**A target minimum direct gap among crystals of four elements**

Search among 10 crystals of four elements for a minimum direct gap of 0.608 eV, within 0.100 eV. Each candidate is calculated separately with TPSS, using VASP 6.6.1. The structures used here are those relaxed with PBEsol.

The table below gives the known mean atomic mass of each candidate.

| candidate | structure | mean atomic mass (u) |
|---|---|---|
| LaScAl2O6 | I-42m | 33.4 |
| SrMnSbF | P4/nmm | 70.8 |
| Ba3ZrSn2O9 | P4/mmm | 59.0 |
| ScAl4InN6 | Cm | 29.3 |
| Sr2TiSnO6 | P4/mmm | 43.8 |
| MgZnSi2N4 | Pc | 25.2 |
| Ba2CdHgTe4 | Pmn2_1 | 137.3 |
| AlGa2InS6 | Cm | 47.4 |
| GaCd2AgS4 | Pmn2_1 | 66.3 |
| AlIn2SbP2 | I-4m2 | 73.4 |

The choice is guided by earlier results for crystals of four elements: in these, a higher mean atomic mass mostly comes with a smaller minimum direct gap.

SrMnSbF is calculated first and gives 0.719 eV.

Too high. Next is a crystal with a higher mean atomic mass, namely AlIn2SbP2 (73.4 u), which gives 0.567 eV.

The result is within the tolerance, so this is the crystal that was looked for.